**Picking a crystal by its band gap: a look at crystals of space group Pnnm**

Among 15 crystals of space group Pnnm, we calculate the band gap of one candidate at a time with r2SCAN in VASP, looking for one within 0.2 eV of 1.0 eV. The table below collects the formation energy of each candidate, taken from earlier calculations.

| candidate | formation energy (eV/atom) |
|---|---|
| LaAuTe2 | -1.1512 |
| MgGe2B2 | 0.2893 |
| Pd2Si | -0.4110 |
| CN | 0.3043 |
| LaAuO2 | -2.2957 |
| SrCl2 | -2.7851 |
| RuSb2 | -0.2925 |
| W2C | -0.0249 |
| RuBi2 | 0.0877 |
| NiAs2 | -0.2906 |
| SiC | 0.0647 |
| RuAs2 | -0.4631 |
| FeTe2 | -0.0833 |
| OsP2 | -0.6075 |
| WSb2 | 0.4007 |

Among crystals of space group Pnnm, a higher formation energy has mostly gone together with a smaller band gap in earlier results. That helps decide which candidate to try.

1. The search begins with LaAuTe2, giving 1.7 eV.
2. The value lies above the target. A crystal with a higher formation energy should help, so OsP2 (-0.6075 eV/atom) is next, giving 0.9 eV.

So this is the crystal we set out to find, and it took two runs to get there.